This search looks for a minimum direct gap of 2.930 eV, within 0.100 eV, among 12 crystals of space group Fm-3m. Each candidate is calculated in turn with HSE06@PBE in GPAW 26.7.0. All structures had been relaxed with PBE before these calculations.

The table below lists the known mean atomic mass of each candidate.

| candidate | mean atomic mass (u) |
|---|---|
| Rb2TeBr6 | 86 |
| Sr2TaAlO6 | 48 |
| K6CdCl8 | 42 |
| BaCaSn2O6 | 51 |
| Na6CdCl8 | 36 |
| Ba2TaBiO6 | 76 |
| CsRbCd2F6 | 56 |
| Cs2PdCl6 | 65 |
| Cs2SnI6 | 127 |
| Tl2SnCl6 | 82 |
| Li6CdCl8 | 29 |
| Ba2LaNbO6 | 60 |

Among crystals of space group Fm-3m, those with a higher mean atomic mass mostly have a smaller minimum direct gap, according to earlier results. The search uses this trend. Our first candidate, Li6CdCl8, yields 5.512 eV. The result is too high. We therefore pick a crystal with a higher mean atomic mass: Ba2TaBiO6, at 76 u. It gives 3.874 eV. This exceeds the target. The next candidate has a higher mean atomic mass. We choose Rb2TeBr6, with 86 u, which yields 2.934 eV. With this result inside the tolerance, the search identifies this crystal and stops.